Finding the pressure that gives NaBr (rock salt) a target change in volume per atom

For NaBr (rock salt), find the pressure that gives a change in volume per atom of -5.93 %, to within 0.30 %. You compute each setting with PET-OMAD-S in UPET 0.3.1. For this task, you pick your runs from 0.5, 1, 1.5 and 2 GPa and from nothing else.

A first calculation at 0.5 GPa gives -2.23 %. The first value is too high, and the setting behind it already lies at the edge of the range. The remaining candidates all lie on one side, and 1 GPa comes next. It yields -4.20 %. A straight line through the last two runs reaches the target at about 1.44 GPa. The nearest available setting is 1.5 GPa, which gives -6.01 %. This lies within the tolerance, so the search stops.